Target for this search: a shear modulus of 21.50 GPa, within 4.00 GPa, among 10 crystals that contain aluminium. The candidates are calculated one by one with PET-OMAD-S in UPET.

The candidates and their mean nearest-neighbour distance, as obtained in earlier calculations, are as follows.

```
candidate            mean nearest-neighbour distance (Å)
Al2In4Sb3As3 (Pmm2)                                 2.63
Al2Ga3InN6 (R3)                                     1.93
AlCo (CsCl type)                                    2.44
Al2GaN3 (P-3m1)                                     2.04
Al2Ga4As3P3 (C2)                                    2.38
Sc2Al2GaN5 (R3m)                                    1.94
AlInSe3 (P6_3/mmc)                                  2.55
Al2AsP (Pmn2_1)                                     2.39
LiAl3Ag2Te6 (P31m)                                  2.73
Zr3HfAlN3 (P-6m2)                                   2.33
```

Previous results for crystals that contain aluminium point to an opposing tendency, namely that a larger mean nearest-neighbour distance mostly accompanies a lower shear modulus. This informs the choice.

Starting with Sc2Al2GaN5, the result was 66.99 GPa.

The value lies above the target. The next calculation was for Zr3HfAlN3, which has a larger mean nearest-neighbour distance (2.33 Å), and the result was 111.36 GPa.

Against expectation, Zr3HfAlN3 gave a result further from the target. The mean nearest-neighbour distance does not account for everything, and the search goes on. As the value is too high, the search moved to a larger mean nearest-neighbour distance, choosing LiAl3Ag2Te6 (2.73 Å). The calculation gave 13.33 GPa.

A linear estimate from the last two results placed the target at a mean nearest-neighbour distance of about 2.70 Å. The nearest candidate left was Al2In4Sb3As3 (2.63 Å), which gave 23.54 GPa.

This identifies the crystal in question, and no further candidates were examined.